The task is to find the strain along [1-100] under uniaxial stress at which VWS4 (P-6m2) has a transverse strain of −0.151 %, within 0.020 %. The runs use PBE+D3(BJ) in VASP. Runs can be done only at -1, -0.5, +0.5 and +1 %.

A first calculation at −0.5 % yields 0.084 %.

Known from physics: a crystal that is stretched in one direction usually shrinks across it. With the current value too high, the search moves to +1 % and obtains −0.161 %.

Since this lies within the tolerance of the target value, no further runs are needed.

An interpolation between the runs puts exactly −0.151 % at about +0.939 %.